Here we search 10 crystals that contain beryllium for one whose elastic constant C44 comes to 62 GPa within 3 GPa. Calculations with PBE in VASP are run for one candidate at a time. The following table gives, for each candidate, the volume per atom found in earlier calculations.

\begin{tabular}{lrr}
\hline
candidate & structure & volume per atom (Å³) \\
\hline
BeTe & zinc blende & 22.8 \\
Zn6BeCdS8 & P-42m & 20.0 \\
BeHgS2 & R3m & 20.1 \\
ZnBeS2 & I-42d & 17.1 \\
ZnBe5 & P6/mmm & 9.4 \\
ZnBeS2 & P3m1 & 17.3 \\
BeS & wurtzite & 14.5 \\
TiBeCo2 & Heusler & 10.9 \\
LiBeSb & P6\_3/mmc & 19.6 \\
BaBe3O4 & P-62c & 11.1 \\
\hline
\end{tabular}

A useful guide here comes from earlier results for crystals that contain beryllium. In these, a larger volume per atom is mostly found together with a lower elastic constant C44, and we chose candidates accordingly.

We begin the search with Zn6BeCdS8 and obtain an elastic constant C44 of 43 GPa. This is too low, so we next take a crystal with a smaller volume per atom: ZnBeS2 (I-42d), whose volume per atom is 17.1 Å³. It gives 61 GPa. So this is the crystal that was sought, and the search ends at this point.